Which of 8 crystals with the cubic perovskite structure that contain oxygen has a density of 6.081 g/cm³, within 0.100 g/cm³, is determined by calculating the density of one candidate at a time with r2SCAN in VASP 6.6.1. The table below gives the known mean atomic mass of every candidate.

| candidate | mean atomic mass (u) |
|---|---|
| BaTiO3 | 47 |
| FePbO3 | 62 |
| SrNbO3 | 46 |
| BaZrO3 | 55 |
| SrFeO3 | 38 |
| PbZrO3 | 69 |
| SrVO3 | 37 |
| HfPbO3 | 87 |

Among crystals with the cubic perovskite structure that contain oxygen, a higher mean atomic mass has in earlier results mostly gone with a higher density, and the choice is made accordingly.

For the first candidate, PbZrO3, the density comes out as 7.984 g/cm³.

This is above the target, so a crystal with a lower mean atomic mass is taken next: BaZrO3, with a mean atomic mass of 55 u. It gives 6.143 g/cm³.

This meets the target within the tolerance, and the crystal sought is thus identified.